For Mo2SeS3 (single layer), the strain along a shortest lattice vector under uniaxial stress giving a band gap of 1.740 eV, within 0.005 eV, was sought. The runs used PBEsol in GPAW 26.7.0. Runs were available for -1.6, -0.8, 0, +0.8 and +1.6 %, and only for these.

The search began at 0 %, which gave 1.714 eV. The first value fell short of the target, and a second run at +0.8 % was needed to find the direction. It gave 1.684 eV. The straight line through the last two points crossed the target at about -0.69 %. At -0.8 %, the nearest setting, the result was 1.738 eV. This lay close enough to 1.740 eV, and the search was ended after three runs.